Search for a target volume per atom among crystals that contain caesium

For 9 crystals that contain caesium, the question is which one reaches a volume per atom of 29.531 Å³ within 0.800 Å³. One candidate after another is calculated with PBEsol, using GPAW.

Each candidate's mean atomic mass, known beforehand, is given in the following table.

\begin{tabular}{lr}
\hline
candidate & mean atomic mass (u) \\
\hline
Cs2LiAsBr6 (P4/mmm) & 83 \\
Cs2AuAsBr6 (Fm-3m) & 102 \\
Cs2TiF6 (P-3m1) & 48 \\
Cs2CuAsF6 (P4/mmm) & 52 \\
Cs3MnBr5 (I4/mcm) & 95 \\
Cs2YAsSe (P-6m2) & 102 \\
CsNaF2 (R-3m) & 48 \\
Cs2TlWF6 (Fm-3m) & 77 \\
Cs2SnPbCl6 (P4/mmm) & 80 \\
\hline
\end{tabular}

Earlier results for crystals that contain caesium show that those with a higher mean atomic mass mostly have a larger volume per atom, and this guides the choice.

First in line is Cs2CuAsF6. Its calculated volume per atom is 17.556 Å³. Since the result falls short of the target, the next candidate is Cs2SnPbCl6, with a higher mean atomic mass of 80 u. Its result is 34.378 Å³. A linear estimate puts the target at a mean atomic mass of about 72 u. Of the remaining crystals, Cs2TlWF6 is nearest, at 77 u, and it yields 20.543 Å³. The search ended without a match. Based on the results gathered and the rule that guided the search, the wanted crystal was expected to have a mean atomic mass between 77 u and 80 u, yet none of the untried candidates fell within that range. The closest result was that of Cs2SnPbCl6, at 34.378 Å³.